Search among crystals that contain silicon for a set minimum direct gap

The aim is to find which of 14 crystals that contain silicon has a minimum direct gap of 4.74 eV, to within 0.20 eV. The minimum direct gap is calculated for one candidate at a time with PBEsol in VASP. The candidates and their formation energy, taken from earlier calculations, are shown below.

| candidate | formation energy (eV/atom) |
|---|---|
| Na2CaSiO4 (I-42m) | −2.49 |
| Zr2SiGeO8 (Pm) | −2.78 |
| ZnSiO3 (R3c) | −2.18 |
| CaCu2SiTe4 (I-42m) | −0.35 |
| Zr2SiGeO8 (I-4m2) | −2.96 |
| ZnSiCS (R3m) | −0.19 |
| LaNbSi2O8 (I-4m2) | −2.90 |
| Si9Ge (Cm) | 0.00 |
| Si5Ge (Pm) | 0.01 |
| CaMgSi2O6 (C2/c) | −3.04 |
| ZnSiAs2 (I-42d) | −0.17 |
| Si3GeO8 (Fmm2) | −2.55 |
| SiP2O7 (P6_3/m) | −2.44 |
| ZnSiO3 (Cm) | −2.08 |

The choice is guided by earlier results for crystals that contain silicon: in these, the minimum direct gap is mostly smaller where the formation energy is higher.

Starting with CaCu2SiTe4, the result is 1.22 eV. The value is below the target. The next candidate has a lower formation energy: Zr2SiGeO8 (Pm), at −2.78 eV/atom, which gives 2.32 eV. This is too low, so a crystal with a lower formation energy is tried next: CaMgSi2O6, whose formation energy is −3.04 eV/atom. It gives 5.04 eV. A straight line through the last two results puts the target at a formation energy of about −3.01 eV/atom. Of the candidates left, Zr2SiGeO8 (I-4m2) comes nearest (−2.96 eV/atom), and it gives 4.86 eV. With this result the crystal sought has been found, and the search ends.